## Pressure required for a target minimum optical phonon frequency in In2SbAs (P3m1)

For In2SbAs (P3m1), runs with AM05 in VASP were used to locate the pressure that gives a minimum optical phonon frequency of 20 cm⁻¹ ± 1 cm⁻¹. Calculations are available only at the following settings: 0, 1.5, 3 and 4.5 GPa.

The search begins at 1.5 GPa, where the result is 31 cm⁻¹. This is above the target. Since one run does not show which direction to take, a second run is made at 3 GPa, giving 26 cm⁻¹.

From the last two points, a linear estimate puts the target at roughly 4.8 GPa. The nearest setting is 4.5 GPa, where the result is 20 cm⁻¹. As the result falls within the tolerance, the search is complete.